### Screening sheets that contain molybdenum for a chosen density of states near the Fermi level

A density of states near the Fermi level of 0.625 states/eV per atom, within 0.009 states/eV per atom, is sought among 8 sheets that contain molybdenum, calculating the candidates one by one with rVV10 in the unnamed code.

The mean nearest-neighbour distance of each candidate, known from earlier calculations, is listed below.

\begin{tabular}{lrr}
\hline
candidate & form & mean nearest-neighbour distance (Å) \\
\hline
TaMoSe4 & 3 layers & 2.594 \\
Nb2W2MoS10 & 2 layers & 2.445 \\
NbMoS4 & 2 layers & 2.453 \\
VMoO5 & 2 layers & 1.733 \\
ReMoSeS3 & 3 layers & 2.438 \\
TaWMoS6 & single layer & 2.444 \\
TaMo3Se8 & single layer & 2.576 \\
TaMo4Se10 & 2 layers & 2.571 \\
\hline
\end{tabular}

Among sheets that contain molybdenum, a larger mean nearest-neighbour distance has mostly come with a higher density of states near the Fermi level in earlier results, which guides the selection.

First, TaMo3Se8 is calculated, giving 0.441 states/eV per atom.

This result is too low, so a crystal with a larger mean nearest-neighbour distance is taken next: TaMoSe4, with a mean nearest-neighbour distance of 2.594 Å. It gives 0.619 states/eV per atom.

With this value inside the tolerance, the search is complete after two runs.